Among 10 point defects in crystals that contain sulfur, which one has a maximum gap near the Fermi level of 0.743 eV, within 0.050 eV? Calculations with PBEsol in the unnamed code check one candidate at a time. Each candidate has a known change in volume per atom from earlier calculations. See the table.

```
candidate,crystal structure,defect,change in volume (%)
Li3NbS4,P-43m,8.33% Ga,3.1
Sr4Te3S,Pm-3m,"Ba-doped, cell of 32 atoms",1.2
AlAgHg2S4,I-42m,"Pb-doped, cell of 40 atoms",2.8
PtS,P4_2/mmc,"P-doped, −0.75% biaxial strain in the (001) plane, cell of 32 atoms",0.4
SiSnSe2S2,C2,"Bi-doped, +3% biaxial strain in the (001) plane, cell of 30 atoms",1.9
Pb7Te2S5,C2/m,"Sb-doped, cell of 28 atoms",-0.7
Cd4TeSe2S,Pm,"12.5% As, +2.25% biaxial strain in the (010) plane",-1.1
NaCrS2,R-3m,"P-doped, cell of 28 atoms",0.1
Pb6Te2Se3S,P3m1,"Li-doped, cell of 36 atoms",-1.9
Zn2Cd5Se6S,R3m,6.67% Li,-1.2
```

Earlier results for point defects in crystals that contain sulfur help here. In these, the maximum gap near the Fermi level is mostly larger when the change in volume per atom is larger. We begin with P-doped NaCrS2 and get 0.543 eV. The value is too low. A larger change in volume per atom should help, so we try Ba-doped Sr4Te3S (1.2 %). It gives 1.665 eV. A straight line through the last two results puts the target at a change in volume per atom of about 0.3 %. Of those left, P-doped PtS comes nearest, with 0.4 %. It gives 0.559 eV. Answer: none. After three runs, the wanted change in volume per atom should fall between 0.4 % and 1.2 %. None of the remaining candidates has a change in volume per atom in that interval. The nearest result was P-doped PtS's, at 0.559 eV.